# Worked example: searching crystals of space group P6_3mc for a given lattice parameter a

Suppose a lattice parameter a of 3.7083 Å is required, within 0.0500 Å. Which of 15 crystals of space group P6_3mc provides it? We calculate candidates one at a time, using CP2K with PBE+D3.

For every candidate, the mean atomic mass is known in advance:

| candidate | mean atomic mass (u) |
|---|---|
| ZnS | 48.7 |
| SnO2 | 50.2 |
| SnSeS | 76.6 |
| SnS2 | 60.9 |
| SiC | 20.0 |
| ZnTe | 96.5 |
| GaInSe2 | 85.6 |
| ZnO | 40.7 |
| SiSnC2 | 42.7 |
| CdS | 72.2 |
| ZnSe | 72.2 |
| HgTe | 164.1 |
| GaInS2 | 62.2 |
| SiPbC2 | 64.8 |
| H4NF | 6.2 |

For crystals of space group P6_3mc, a higher mean atomic mass mostly goes with a larger lattice parameter a, as earlier results show. We use this to choose.

The first candidate is ZnO, whose lattice parameter a comes out as 3.2670 Å. As the value falls short of the target, the next candidate should have a higher mean atomic mass. This is SnSeS, at 76.6 u, which gives 3.8011 Å. Too high, then. Next is CdS, whose mean atomic mass of 72.2 u is lower, and it yields 4.1545 Å. Against the rule of thumb, the result for CdS moved away from the target, so mean atomic mass is not all that counts. The search continues. To bring the value down, SiSnC2 is calculated (mean atomic mass 42.7 u, lower): 3.3438 Å. By a straight line through the two latest results, the target lies near a mean atomic mass of 56.0 u. Trying SnS2 (60.9 u) gives 3.7132 Å. Since this crystal meets the target, the search is complete after five runs.